**Selecting a crystal from crystals that contain gallium by its band gap**

The task is to identify, among 11 crystals that contain gallium, a crystal whose band gap equals 3.16 eV within 0.20 eV. Calculations are performed with HSE06 in the unnamed code for one candidate at a time. The geometries entering the calculations had been obtained earlier by relaxation with PBEsol. The table below gives the known mean atomic mass of all candidates.

```
candidate,mean atomic mass (u)
AlGaIn2Cd2O8 (R3m),49
Al3GaSe4 (I-42m),58
GaInN2 (P-3m1),53
Al2GaInN4 (P-42m),37
Al2Ga4SbP2N3 (Pm),47
Y3ScGa4In4N12 (P3m1),51
Al2GaN3 (P3m1),28
GaInSbN (R3m),80
GaRu3Ge2 (P6/mmm),86
LiMg6GaO8 (P4/mmm),22
AlGa4SbAs2P2 (Cm),64
```

Among crystals that contain gallium, a higher mean atomic mass has in earlier results mostly gone together with a smaller band gap. The search uses this to decide which candidate to try.

For Al2GaN3, with which the search opens, the result is 4.45 eV. Because the last result is too high, we move to Al2Ga4SbP2N3, whose mean atomic mass of 47 u is higher. The calculation yields 0.00 eV. By a straight line through the last two results, the target lies near a mean atomic mass of 34 u. Al2GaInN4 comes closest among the rest (37 u) and gives 3.12 eV. This crystal thus meets the target within the tolerance, which concludes the search after three runs.